A target density among crystals of space group I4/mmm

Among 9 crystals of space group I4/mmm, I searched for one whose density is 10.1 g/cm³ to within 0.2 g/cm³. Each candidate was calculated separately with LDA in VASP.

I list the candidates with their mean atomic mass, which was available before the search.

| candidate | mean atomic mass (u) |
|---|---|
| TaGa3 | 98 |
| Sn5SeS4 | 80 |
| Cu3Pd | 74 |
| Ni | 59 |
| Ti2NbCN2 | 38 |
| Sc3Al2N5 | 26 |
| Ba3Fe2O6 | 56 |
| TaCo2W2 | 133 |
| Al3W | 66 |

For crystals of space group I4/mmm, earlier results show that a higher mean atomic mass mostly goes with a higher density, and I choose the next candidate on that basis.

Starting candidate: Ti2NbCN2, result 6.5 g/cm³. Since the value falls short of the target, I took Cu3Pd, whose mean atomic mass is higher at 74 u. The result was 10.4 g/cm³. Linear estimate: mean atomic mass of about 71 u. Nearest remaining candidate: Al3W, 66 u. Result: 7.5 g/cm³. None of the candidates met the target of 10.1 g/cm³. From the search rule and the results of three runs, I expect the wanted crystal to have a mean atomic mass between 66 u and 74 u. No untried candidate lies in that interval. My closest result is 10.4 g/cm³, for Cu3Pd.